The task is to find, among 13 crystals that contain tin, a crystal whose band gap is 0.4 eV to within 0.1 eV. Each candidate is calculated separately using the unnamed plane-wave code with HSE06. For the structures I used geometries previously relaxed with r2SCAN.

The candidates are listed below with their known values of mean atomic mass.

| candidate | structure | mean atomic mass (u) |
|---|---|---|
| SnPb2TeSe2 | Immm | 136.44 |
| Ag2AuPdSn2 | P4/nmm | 126.09 |
| Cd2GeSnAs4 | I-4 | 89.48 |
| HfSnPb2O6 | P4/mmm | 80.76 |
| CdCuAgSnSe4 | I-4 | 89.80 |
| CaCu2Sn2 | P4/nmm | 80.92 |
| CdSnAsP | I2_12_12_1 | 84.25 |
| In2Ni3Sn | P6/mmm | 87.40 |
| BeSn2Pb3Te6 | C2/m | 136.14 |
| AgSnBi | R-3m | 145.19 |
| CsSnP | P4/nmm | 94.20 |
| ZnSnO3 | R-3 | 46.42 |
| BeAg2SnS4 | I-4 | 58.96 |

To choose the next candidate, I relied on earlier results for crystals that contain tin: in these, a higher mean atomic mass mostly comes with a smaller band gap. I started with ZnSnO3. Its band gap comes out as 3.4 eV. Since the result is too high, I moved to BeSn2Pb3Te6, whose mean atomic mass is higher at 136.14 u. The result is 0.5 eV. This is the crystal I was looking for, so the search ends after two runs.